**Setting the mean nearest-neighbour distance of MgZnCd2Te4 (Cm) by way of the thickness of a film with (010) faces**

The question is at what thickness of a film with (010) faces the mean nearest-neighbour distance of MgZnCd2Te4 (Cm) equals 2.7410 Å, give or take 0.0020 Å. Each run is a MACE-MPA-0 calculation in MACE 0.3.16. Keep in mind that runs are restricted to 4.6, 6.9, 9.2 and 11.5 Å.

At 6.9 Å, the result is 2.7334 Å.

That falls short of the target. A second run at 11.5 Å should show the direction, and it gives 2.7423 Å. That matches 2.7410 Å within the tolerance, so no more runs are needed.